# Tuning the mean nearest-neighbour distance of AlN (wurtzite) by biaxial strain in the (11-20) plane

I sought the biaxial strain in the (11-20) plane at which the mean nearest-neighbour distance of AlN (wurtzite) comes to 1.870 Å with a tolerance of 0.002 Å, running rSCAN calculations in VASP 6.6.1 at several settings. Calculations are available only at the following settings: -4.5, -3, -1.5 and 0 %.

The run at 0 %, with which I began, gives 1.885 Å. The search has so far produced a value that is too high. As stretching a crystal usually moves its atoms apart, the setting to try next is −3 %. Its result is 1.856 Å. The straight line through the previous two results meets the target near −1.6 %. I chose −1.5 % as the closest setting and obtained 1.869 Å. The result falls within the tolerance, and three runs were enough to reach it.